**Which of the crystals that contain tantalum has the desired density of states near the Fermi level?**

Calculations with rMS-RPBEl in VASP are used to identify which of 11 crystals that contain tantalum reaches a density of states near the Fermi level of 0.65 states/eV per atom, within 0.02 states/eV per atom, by taking the candidates one at a time. The table below lists, for each candidate, the mean nearest-neighbour distance obtained in earlier calculations.

```
candidate         structure  mean nearest-neighbour distance (Å)
Ta3Mo2                 R-3m                               2.7482
Ti2TaC3                Immm                               2.1811
Ba2ZrTaO6             Fm-3m                               2.2299
TaRuPb2O6            P4/mmm                               2.1372
TaFePb2O6            P4/mmm                               2.1321
Ta2N                  P-31m                               2.1461
Ta2Co                I4/mcm                               2.5532
TaRh                 P4/mmm                               2.7803
SrTaO3     cubic perovskite                               2.1999
TaMo2                P4/mmm                               2.7505
TiTaIrMo              F-43m                               2.7281
```

Among crystals that contain tantalum, a larger mean nearest-neighbour distance has mostly gone together with a higher density of states near the Fermi level in earlier results, and the search uses this to decide which candidate to try.

We start with TaFePb2O6, for which the calculation gives 0.13 states/eV per atom. Since the value lies below the target, we turn to a crystal with a larger mean nearest-neighbour distance, namely Ta3Mo2 with 2.7482 Å, and obtain 0.73 states/eV per atom. A straight line through the last two results puts the target at a mean nearest-neighbour distance of about 2.6661 Å. Of the candidates left, TiTaIrMo comes nearest, at 2.7281 Å, and it gives 0.27 states/eV per atom. At this point the search comes to an end without finding the crystal it was after. Both the guiding rule and the earlier results indicate a mean nearest-neighbour distance between 2.7281 Å and 2.7482 Å, but among the candidates not yet tried there is none whose mean nearest-neighbour distance lies between these bounds. The closest of the computed values was that of Ta3Mo2, namely 0.73 states/eV per atom.